Wanted is the share of Ca replaced by Sn at which the volume per atom of Ca2Ta2O7 (Fd-3m) comes to 13.567 Å³, give or take 0.030 Å³. The answer comes from calculations with PBEsol in GPAW 26.7.0. Results can be obtained at 0, 25, 50, 75 and 100 % only.

The first run, at 50 %, gives 13.205 Å³. This is below the target. To learn which way to go, a second run is made at 75 %. It gives 13.377 Å³. The result is still short of the target, though it moved the right way. The next run, at 100 %, gives 13.553 Å³. This lies within the tolerance. The search ends after three runs.